Screening crystals that contain lithium for a chosen longitudinal speed of sound

Goal: among 11 crystals that contain lithium, a crystal with a longitudinal speed of sound of 6.2 km/s (within 0.2 km/s). Each candidate was run singly with PET-OMat-S in UPET 0.3.1. The mean nearest-neighbour distance of each candidate was already known from earlier calculations:

| candidate | mean nearest-neighbour distance (Å) |
|---|---|
| Li2AlGaTeSe3 (P1) | 2.4897 |
| Li12CrMoN8 (P-4m2) | 1.9440 |
| LiBeP (P4/nmm) | 2.3406 |
| LiMgSb (half-Heusler) | 2.7544 |
| LiBeAs (P4/nmm) | 2.4354 |
| Li6ScPb (R-3m) | 2.7968 |
| LiCrSeS (Cm) | 2.5123 |
| Li4BrCl3 (C2/m) | 2.5623 |
| SrLiAl3P4 (P-43m) | 2.4258 |
| LiFe3Co3Si2Ge2 (R3m) | 2.3834 |
| LiBeBi (P4/nmm) | 2.7078 |

For crystals that contain lithium, earlier results showed mean nearest-neighbour distance and longitudinal speed of sound moving in opposite directions: where the mean nearest-neighbour distance was larger, the longitudinal speed of sound was mostly lower. The candidates were chosen accordingly. The first crystal calculated was LiBeAs, with a result of 5.8 km/s. Result too low. Moved to a smaller mean nearest-neighbour distance with LiFe3Co3Si2Ge2 (2.3834 Å): 6.1 km/s. Its result lay within the tolerance, so this was the crystal looked for. The search ended after two runs.